Calculations with PBEsol, run in Quantum ESPRESSO, were used to find the biaxial strain in the (001) plane that brings the longitudinal speed of sound of B2AsN (P-4m2) to 9.19 km/s, allowing a deviation of 0.03 km/s. For this question the available runs cover -2, -1, 0, +1 and +2 % only.

The search begins at 0 %, where the result is 9.50 km/s. That is above the target, but one run alone does not reveal the direction to take. A second run at +1 % yields 9.35 km/s. A straight line through the last two runs reaches the target at about +2.1 %. The nearest available setting is +2 %, which gives 9.18 km/s. This meets the target: at +2 % the value is 9.18 km/s, found after three runs.